The question: at which strain along [010] under uniaxial stress does the effective hole mass of LaHfNO2 (I2_12_12_1) reach 0.95 mₑ, within 0.02 mₑ? Calculations with PBEsol in the unnamed code answer it. Runs are available only at -2, -1, 0, +1 and +2 %.

The starting point is +1 %. There the value is 1.16 mₑ. This value is too high. One run does not show which way to go. So a second run is made at +2 %, and it gives 1.26 mₑ.

A linear estimate from the last two runs points to about -1.1 %. The closest setting we can use is -1 %. The result there is 1.01 mₑ. By a linear estimate, the target lies at about -1.7 %. The nearest setting available is -2 %, which yields 0.95 mₑ. This meets the target within the tolerance. The search took four runs.

The runs above are summarized in the table below. They appear in the order in which they were made.

```
strain (%)  hole mass (mₑ)
1                     1.16
2                     1.26
-1                    1.01
-2                    0.95
```